The question is at which pressure the minimum direct gap of GaAlAs2 (P-4m2) reaches 0.996 eV, within 0.020 eV. I answer it with WC calculations in FLEUR. For the structures, I rely on relaxations done with PBEsol before the present calculations. I can run the calculations at 0, 1, 2 and 3 GPa and at no other settings.

The first run, at 0 GPa, gives 0.959 eV. A value below the target came from the very first run, which used an extreme setting. Only the settings on the opposite side are left, and 2 GPa is tried next, giving 1.113 eV. The target sits between what 0 GPa and 2 GPa give. I run 1 GPa, between them, which gives 1.039 eV. Although 0.996 eV falls between the results for the neighbouring settings 0 GPa and 1 GPa, neither of them comes within the tolerance, so the search ends without a match. Of the two, 0 GPa comes closest with 0.959 eV, and interpolating linearly between them puts the target near 0.5 GPa.